## Screening crystals of three elements for a chosen minimum direct gap

Here is a search problem. Which of these 13 crystals of three elements has a minimum direct gap of 2.907 eV to within 0.200 eV? We answer it with VASP at the mBJ level, one candidate after another. Keep in mind that the geometries come from an earlier relaxation with LDA. For every candidate the mean atomic mass is already known. Here it is:

```
candidate,structure,mean atomic mass (u)
Sr3Mo2O9,R-3c,43
HfSi2O6,C222,37
Sc3In2N5,Immm,43
Al2InP3,P3m1,44
ZrSi2O6,C222,27
MgZn2Se3,Imm2,65
Cd3Te2Se,P3m1,112
TiSnO3,cubic perovskite,43
Al2InSb3,P3m1,89
ZrTiO4,Cmmm,34
ZnCd3S4,P3m1,66
Al2InAs3,P3m1,66
Pb4Se3S,Imm2,137
```

Among crystals of three elements, a higher mean atomic mass has mostly gone with a smaller minimum direct gap in earlier results, which tells us where to look. We start with Al2InAs3, which gives 1.805 eV. Since the result is too low, Al2InP3 comes next. Its mean atomic mass of 44 u is lower. The calculation gives 2.817 eV. So Al2InP3 is our answer, with 2.817 eV. We reached it in two runs.